### Screening crystals that contain iodine by bulk modulus

Which of the 12 crystals that contain iodine reaches a bulk modulus of 8.1 GPa, within 0.6 GPa, follows from calculations with PET-OMat-S+D3(BJ) in UPET, run for one candidate at a time. Earlier calculations give the formation energy of each candidate, as the following table lists.

| candidate | structure | formation energy (eV/atom) |
|---|---|---|
| SnPbI6 | R3 | −0.7627 |
| In2SbI | P6_3mc | −0.1340 |
| Sb2S2IBr | Pmn2_1 | −0.5963 |
| MgCdI4 | C2/m | −1.1182 |
| Cd2AsI | R3m | −0.2703 |
| ZrZnI6 | R3 | −1.0661 |
| CdHg3I8 | P-42m | −0.6355 |
| ZnHgI4 | P-4m2 | −0.6981 |
| TiPbI3Cl3 | P3 | −1.3344 |
| Cs2GePbI6 | Fm-3m | −1.1932 |
| Cd2PI | R3m | −0.2646 |
| BiSb3I12 | R3 | −0.7038 |

For crystals that contain iodine, earlier results link a higher formation energy to a higher bulk modulus in most cases. The choice of the next candidate follows this trend.

Starting with SnPbI6, the search obtains 12.0 GPa. Since the value lies above the target, the search picks ZrZnI6, whose formation energy of −1.0661 eV/atom is lower. It gives 12.9 GPa. Against the rule of thumb, ZrZnI6 lands further from the target. The formation energy is not all that counts. Since the value lies above the target, the search picks TiPbI3Cl3, whose formation energy of −1.3344 eV/atom is lower. It gives 8.4 GPa. This crystal is the one the search looks for, so the search stops here.